# Finding the pressure that gives VPtS4 (P2/m) its desired lattice parameter b

Calculations with PBE+D3(BJ), performed in VASP, are used to locate the pressure at which VPtS4 (P2/m) has a lattice parameter b of 3.399 Å, within 0.001 Å. Within this study, a crystal can be computed at 0, 0.5, 1 and 2 GPa only.

The first run, at 0 GPa, gives 3.404 Å. It is well established that pressure usually shortens the lattice parameters. As the current result was too high, the setting 1 GPa was the sensible next choice, and it returned 3.394 Å. Drawing a straight line through the last two points places the target near 0.50 GPa. The run is made at 0.5 GPa, the nearest possible setting, and returns 3.399 Å. With this result inside the tolerance, the search is complete after three runs.

All runs mentioned in the preceding account appear in the table below, listed in the order in which they were performed.

| pressure (GPa) | b (Å) |
|---|---|
| 0 | 3.404 |
| 1 | 3.394 |
| 0.5 | 3.399 |